Using SevenNet-l3i5 in SevenNet 0.13.0, I search for the strain along [0001] under uniaxial stress that gives MnZnSO (P3m1) a maximum zone-centre phonon frequency without LO shift of 399.9 cm⁻¹, with a tolerance of 0.6 cm⁻¹. The available settings are -2.25, -1.5, -0.75 and 0 %. I cannot run the calculation at any other value.

At -0.75 %, the first calculation yields 404.3 cm⁻¹. Too high so far. I need a second point to see the direction, and the run at 0 % gives 400.2 cm⁻¹. The value is within the tolerance, which completes the search in two runs.